# Pt (fcc): pressure for a specified density of states near the Fermi level

The pressure that brings the density of states near the Fermi level of Pt (fcc) to 1.785 states/eV per atom ± 0.007 states/eV per atom is sought, using rev-vdW-DF2 in CP2K 2026.2. Permitted settings for the runs are 0, 4, 8 and 16 GPa. Intermediate values are not available.

The search begins at 0 GPa, with a result of 1.855 states/eV per atom.

The first run already used a setting at the end of the range, and its value came out too high. That leaves only the settings on one side of it, so the next run uses 4 GPa. It gives 1.817 states/eV per atom.

A linear estimate from the last two runs puts the target at about 7.4 GPa. The run at 8 GPa, the closest setting, gives 1.782 states/eV per atom.

The result lies within the tolerance, and no further runs are needed.